To find the strain along [1-100] under uniaxial stress at which AlGa2InO6 (R3) attains a band gap of 2.537 eV, within 0.010 eV, we performed a series of PBEsol calculations with VASP. Since runs are possible only at -3, -1.5, 0, +1.5 and +3 %, the answer is restricted to these values.

We began at 0 %, where the calculation yields 2.611 eV. Being too high, this result called for a second run to establish the direction of change. At +3 %, we obtain 2.447 eV. From a linear estimate through the previous two runs, the target should lie at about +1.4 %. The closest setting that can be used is +1.5 %, and it gives 2.533 eV. This value lies within the tolerance, so the search was complete after three runs.